The task is to pick out, from 13 crystals of space group P-3m1 that contain silver, a crystal whose maximum zone-centre phonon frequency without LO shift is 298.0 cm⁻¹ within 7.0 cm⁻¹. Each candidate is calculated in turn with r2SCAN, using the unnamed plane-wave code. The table below lists the volume per atom for each candidate, taken from earlier calculations.

| candidate | volume per atom (Å³) |
|---|---|
| Ag3Br2Cl | 23.213 |
| Ag2AuSb | 20.021 |
| AlAg | 16.544 |
| Al3Ag2 | 17.629 |
| InAg2Au | 18.906 |
| CuAgSb2 | 21.625 |
| CuAgSn2 | 20.850 |
| AgSn3 | 24.710 |
| AgSn | 22.455 |
| InAg | 21.213 |
| CuAg3Sn4 | 21.956 |
| AgPdSn2 | 21.545 |
| Ag3IBr2 | 25.695 |

Earlier results for crystals of space group P-3m1 that contain silver show that those with a larger volume per atom mostly have a lower maximum zone-centre phonon frequency without LO shift, so I used that to guide the choice. The first calculation, for InAg, gave 151.6 cm⁻¹. Since the result is below the target, I moved to a smaller volume per atom and took AlAg (16.544 Å³), which gave 336.6 cm⁻¹. Drawing a straight line through the last two results, the target should lie near a volume per atom of 17.518 Å³. The closest remaining candidate is Al3Ag2 (17.629 Å³), which gave 299.4 cm⁻¹. That matches the target of 298.0 cm⁻¹ within the tolerance, so this is the crystal I was looking for. It took three runs to find it.